**Selecting from crystals that contain oxygen by mean nearest-neighbour distance**

Aim of this series: pick out, from 9 crystals that contain oxygen, a crystal with a mean nearest-neighbour distance of 1.8940 Å within 0.0200 Å, calculating one candidate at a time with SCAN in VASP 6.6.1.

The table gives the known mean atomic mass of every candidate.

```
candidate         structure  mean atomic mass (u)
CsClO3                  R3m                 43.27
HfSO                  P2_13                 75.52
KYSn2O6                Amm2                 46.14
BaSnO3     cubic perovskite                 60.81
TaPb2BiO6              C2/m                 90.03
LaLuO3                 P3m1                 72.38
Ba2LaIrO6               R-3                 70.18
Li2AlRhO4             P-3m1                 25.97
SrZrAl2O6            P4/mmm                 32.88
```

The next candidate was chosen using earlier results for crystals that contain oxygen, in which a higher mean atomic mass mostly came with a larger mean nearest-neighbour distance.

First candidate: Ba2LaIrO6. Its mean nearest-neighbour distance came out as 2.1722 Å. To bring the value down toward the target, a lower mean atomic mass was tried: SrZrAl2O6, at 32.88 u, which gave 1.9770 Å. Result too high. Moved to a lower mean atomic mass with Li2AlRhO4 (25.97 u): 1.8190 Å. Stopped the search after three runs. The results and the search rule placed the mean atomic mass of the wanted crystal between 25.97 u and 32.88 u. No remaining candidate had a mean atomic mass in that range. The closest was Li2AlRhO4, with 1.8190 Å.